I go through 11 crystals that contain strontium one by one, calculating the effective electron mass with r2SCAN in VASP 6.6.1, until one is within 0.02 mₑ of 0.60 mₑ. Earlier calculations give the following minimum direct gap for the candidates:

```
candidate   structure  minimum direct gap (eV)
NaSrIn3P4       P-43m                      0.6
Sr2CaMoO6       Fm-3m                      2.5
Ba2SrSeO6       Fm-3m                      3.3
SrCaTi2O6       Fm-3m                      2.3
Sr3Si2As4        C2/c                      1.2
BaSrHfSnO6     P4/mmm                      2.9
BaSrHf2O6        Imm2                      4.5
SrWO4          I4_1/a                      4.8
SrCu2S2        I4/mmm                      1.4
SrPH              R3m                      2.0
Sr3Zr2HfO9     P4/mmm                      4.3
```

I go by a trend from earlier results for crystals that contain strontium: the ones with a larger minimum direct gap mostly also have a larger effective electron mass.

1. I start with Sr3Si2As4: 0.42 mₑ.
2. Too low. I switch to a larger minimum direct gap, choosing SrCu2S2 at 1.4 eV: 0.34 mₑ.
3. SrCu2S2 does not follow the guide: its result is further off. So minimum direct gap is not the only thing that matters, and I continue. Since the value is too low, I pick SrPH, whose minimum direct gap is larger at 2.0 eV. Result: 0.40 mₑ.
4. Linear estimate: a minimum direct gap of about 4.0 eV. Among the remaining crystals Sr3Zr2HfO9 comes closest at 4.3 eV. It gives 0.52 mₑ.
5. That is below the target. I move to a larger minimum direct gap and take BaSrHf2O6 (4.5 eV), which gives 0.59 mₑ.

This is the crystal sought. Search finished after five runs.